Using VASP with G0W0@PBE, we screen 14 crystals that contain germanium one by one for a minimum direct gap of 3.3 eV within 0.2 eV. All crystal structures had been relaxed with PBEsol prior to these calculations. Each candidate's mean atomic mass is available beforehand:

```
candidate     structure  mean atomic mass (u)
SiGe3              C2/m                  61.5
Ti2GeO6            C222                  29.4
Si3Ge              P3m1                  39.2
GeSnO3             Amm2                  47.9
Si5Ge3             P3m1                  44.8
Mg2SiGeN4           I-4                  25.7
K2GeF6            P-3m1                  29.4
GeSnO4             Pnc2                  42.6
CdGeH2O4             Pm                  31.4
SiGe               Imm2                  50.4
ZnCdGe2O6            R3                  41.9
HfPdGe     half-Heusler                 119.2
Si3GeO8            Pmmm                  23.7
Cs2GeCl6          Fm-3m                  61.2
```

For crystals that contain germanium, earlier results link a higher mean atomic mass mostly to a smaller minimum direct gap. This guides the selection.

We start with Si5Ge3, whose minimum direct gap comes out as 1.2 eV. The value is too low. Mg2SiGeN4, with a lower mean atomic mass (25.7 u), gives 4.9 eV. Joining the last two results by a straight line gives a mean atomic mass of about 34.0 u for the target. CdGeH2O4, with 31.4 u, is nearest and gives 3.2 eV. This crystal meets the target of 3.3 eV, ending the search after three runs.